Here is how I searched 12 crystals of three elements for a mean nearest-neighbour distance of 2.2222 Å, to within 0.0300 Å. Each candidate was calculated separately with SevenNet-l3i5 in SevenNet. These are the candidates, each with its known mean atomic mass:

```
candidate	mean atomic mass (u)
HfNiSi2 (Pmn2_1)	73.3
NiPtS2 (Pmmm)	79.5
Ca2Ge3O8 (C2/m)	32.8
ScCuTe2 (P3m1)	90.9
Zr5CN4 (I4/mmm)	52.4
NiPdPt2 (Pmmm)	138.8
SnSiO4 (I4_1md)	35.1
CuCrO2 (C2/m)	36.9
CuSnO3 (R32)	46.1
La3ScO6 (R3)	55.8
WMoSi4 (P2_1/m)	65.4
La9Pd2Pt4 (P1)	149.6
```

The choice was guided by earlier results on crystals of three elements: those with a higher mean atomic mass mostly also have a larger mean nearest-neighbour distance. For NiPdPt2, my first calculation, I got 2.6961 Å. Too high. Next I took NiPtS2, whose mean atomic mass is lower (79.5 u), and got 2.2328 Å. So this one fits, and I did not need to look further.